# Screening of crystals that contain gallium for a chosen value of the band gap

Among 14 crystals that contain gallium, I look for a band gap of 0.74 eV within 0.10 eV. Each candidate is calculated in turn with PBE0 in VASP. All structures were relaxed with r2SCAN prior to the calculations reported here. The following table lists the mean atomic mass of all candidates, which is known beforehand.

```
candidate,mean atomic mass (u)
GaCuW2O8 (C2/c),52.41
Al5Ga6InSb9As3 (Cm),82.86
ScGaIn2O6 (R3),44.03
Al3GaPN3 (P1),27.96
GaAs (Pa-3),72.32
AlGaIn4Sb6 (Cm),107.21
GaB2SbP2 (P3m1),45.84
Ga3SbAs2 (I-4m2),80.13
Li2GaInS4 (I-42m),40.83
Sc2GaN3 (I4/mmm),33.61
GaIn2Sb3 (I-4m2),110.77
GaAsS4 (I-4),45.48
AlGa6In5Sb9As3 (Cm),97.50
Al2Ga4P3N3 (C222),38.98
```

Among crystals that contain gallium, a higher mean atomic mass has mostly gone with a smaller band gap in earlier results, and I rely on this to choose among the candidates.

I begin with GaB2SbP2 and find a band gap of 1.55 eV. The result exceeds the target. I therefore choose GaAs, whose mean atomic mass is higher at 72.32 u, and obtain 0.70 eV. I therefore take this crystal as the one I was looking for, since its result meets the target within the tolerance. In total I made two runs.